## Setting the biaxial strain in the (001) plane for a given volume per atom of Fe2Co (Fmmm)

It is to be determined at which biaxial strain in the (001) plane a volume per atom of 11.65 Å³ ± 0.02 Å³ is obtained for Fe2Co (Fmmm). PBE calculations are run in SIESTA for this. The runs are restricted to -3, -2, -1 and 0 %.

A first run at −3 % gives 11.22 Å³. It is known that stretching a crystal usually gives it more volume. With the current value too low, the search was therefore moved to −1 %, which gave 11.50 Å³. The last two runs are joined by a straight line, which meets the target at about +0.1 %. The nearest setting, 0 %, gives 11.66 Å³. This result is accepted, as it falls within the tolerance of the target. The search required three runs.